Task: among 10 crystals that contain magnesium, find one with an elastic constant C12 of 34.52 GPa, within 4.00 GPa. Method: CHGNet 0.3.0. Program: the chgnet package. One candidate per run.

Earlier calculations give the mean nearest-neighbour distance of each candidate. The table lists them.

```
candidate	structure	mean nearest-neighbour distance (Å)
MgBe2N2	P-3m1	1.86
MgCd2O3	P3m1	2.11
MgSnO3	cubic perovskite	2.18
MgS	zinc blende	2.46
MgS	wurtzite	2.47
Mg3WPb3Sb2O14	P321	1.99
Mg2Cd3Te5	I-4m2	2.84
MgCrO3	cubic perovskite	2.04
MgCdCo4O6	P3m1	2.01
MgTe	zinc blende	2.82
```

Among crystals that contain magnesium, a larger mean nearest-neighbour distance mostly goes with a lower elastic constant C12, according to earlier results. We use this to choose the next candidate.

First candidate: MgBe2N2. Its elastic constant C12 comes out at 112.77 GPa.

This is too high. The next choice is MgS (wurtzite), whose mean nearest-neighbour distance is larger, at 2.47 Å. It gives 37.03 GPa.

The result is within the tolerance. This crystal is the answer. The search took two runs.